Finding a crystal with a given minimum direct gap among crystals of space group P4/nbm

Among 8 crystals of space group P4/nbm, I look for one whose minimum direct gap is 0.656 eV within 0.100 eV. Each candidate gets its own PBEsol calculation in VASP 6.6.1.

The volume per atom of each candidate is known from earlier calculations and is listed below.

| candidate | volume per atom (Å³) |
|---|---|
| HfSiO4 | 9.48 |
| HfSnO4 | 11.03 |
| HfTiO4 | 10.22 |
| ZrHfS4 | 19.87 |
| ZrSiO4 | 9.68 |
| LaAl2BiO6 | 10.73 |
| BiVO4 | 12.48 |
| ZrHfSe4 | 23.12 |

Earlier results for crystals of space group P4/nbm show that those with a larger volume per atom mostly have a smaller value of minimum direct gap. I use this to choose the next candidate.

The first candidate is ZrHfSe4, with a minimum direct gap of 0.259 eV.

The result is below the target. Next is ZrHfS4, with a smaller volume per atom of 19.87 Å³, which gives 0.708 eV.

This is the crystal I was looking for, so the search ends here.